We look for a band gap of 3.8 eV, within 0.1 eV, among 15 crystals that contain oxygen. Each candidate gets its own revPBE+D3(BJ) calculation in GPAW 26.7.0. The geometries used here were relaxed with PBEsol first.

For guidance, here is the known mean atomic mass of each candidate:

```
candidate   structure  mean atomic mass (u)
SiGeSn2O8          Pm                    39
SiGePb2O8       P-4m2                    54
NaGaSiGeO6         C2                    29
NaLiBi2O6          R3                    54
GaInCu2O4       P-3m1                    47
AlInCu2O4       P-6m2                    42
CsLiBi2O6          R3                    65
SnSiO4         Pmn2_1                    35
Si3GeO8          C2/m                    24
In2O3            R-3c                    56
Na4TeO5           P-1                    30
Be4TeO7         F-43m                    23
Mg4TeO7         F-43m                    28
KLiBi2O6           R3                    56
MgZn2CdO4        P3m1                    41
```

For crystals that contain oxygen, mean atomic mass and band gap mostly move in opposite directions in earlier results. A higher mean atomic mass thus points to a smaller band gap. This rule is limited to crystals that contain oxygen. We start with SnSiO4, which gives 2.1 eV. The value falls short. A lower mean atomic mass should help, so Si3GeO8 (24 u) is next. It gives 3.7 eV. This crystal is the one we were looking for. The search ends after two runs.